PET-OMat-S calculations in UPET locate the strain along [010] under uniaxial stress that gives Al5Cu4Ag (C2/m) a volume per atom of 14.98 Å³, within 0.01 Å³. The setup permits calculations at 0, +1.2, +2.4 and +3.6 % and at no other settings.

A first calculation at +2.4 % returns 14.92 Å³.

The current result is too low, and stretching a crystal usually gives it more volume. The search therefore tries +3.6 % next and obtains 14.99 Å³.

That result meets the tolerance, and the search ends after two runs.